We asked at which share of Si replaced by C the formation energy of SiO2 (P4_12_12) reaches -2.8685 eV/atom, to within 0.0900 eV/atom, and answered this with PBEsol calculations in the unnamed code. Runs could be performed only at 0, 25, 50, 75 and 100 %.

The search begins at 25 %, with a result of -2.3472 eV/atom. The result is too high, but with only one point the direction of change is unknown. A second run at 50 % gives -1.8963 eV/atom.

Since the last step went the wrong way, the next setting is 0 %, on the opposite side, giving -2.8527 eV/atom. The result falls within the tolerance, which completes the search after three runs.